Search among 12 crystals of space group P31m for a shear modulus of 77 GPa (tolerance 2 GPa). Each candidate run separately, PET-OMat-S in UPET 0.3.1.

From earlier calculations, mean nearest-neighbour distance is already available for each candidate:

| candidate | mean nearest-neighbour distance (Å) |
|---|---|
| Al2Ga3InN6 | 1.95 |
| MgCd5SeS5 | 2.54 |
| Al5GaP2N4 | 1.98 |
| AlGa2In3As3P3 | 2.51 |
| HfTa2Si9C12 | 1.93 |
| Y3Al2InN6 | 2.04 |
| Al6As5P | 2.44 |
| Al3In3SbAs2P3 | 2.53 |
| Al3GaB2P6 | 2.15 |
| ZnCd5SeS5 | 2.50 |
| Mg3Zn3TeSe3S2 | 2.46 |
| In5BN6 | 1.93 |

For crystals of space group P31m, earlier results give a trend: where the mean nearest-neighbour distance is larger, the shear modulus is mostly lower. The choice of candidates follows this.

Start with ZnCd5SeS5: 19 GPa. To bring the result up, HfTa2Si9C12 is calculated next, with a smaller mean nearest-neighbour distance of 1.93 Å. It gives 79 GPa. Accepted as the crystal looked for. Total: two runs.